## Finding the biaxial strain in the (100) plane that gives Ti2NbAl5 (Pmm2) the wanted volume per atom

Here's the question: at which biaxial strain in the (100) plane does the volume per atom of Ti2NbAl5 (Pmm2) reach 15.983 Å³, to within 0.020 Å³? We answer it with PET-OMat-S calculations in UPET. Our options for the calculation are -3, -2, -1 and 0 %. Any answer has to be one of these.

We start at 0 % and get 16.142 Å³. We are too high at this point. The physics helps here: stretching a crystal usually gives it more volume. So we move to -1 %, and that gives 15.974 Å³. Here the result is inside the tolerance, and the search is done after two runs.